This search concerns Pb5Te4S (I4/mmm). We want the pressure at which its volume per atom is 32.83 Å³, within 0.10 Å³. All runs use PBE in CP2K 2026.2. The available settings are 0, 1, 2, 3 and 4 GPa. No other values can be used.

The first run is at 0 GPa. It gives 33.89 Å³. The value so far is too high. Since pressure lowers the volume per atom, we move to 1 GPa. It gives 33.09 Å³. Right direction, too small a step. We continue to 2 GPa. The result is 32.39 Å³. The target 32.83 Å³ lies between the results for 1 GPa and 2 GPa. These two settings are neighbours. Neither result is within the tolerance. The closest is 1 GPa, with 33.09 Å³. A straight line between the two results reaches the target at about 1.4 GPa.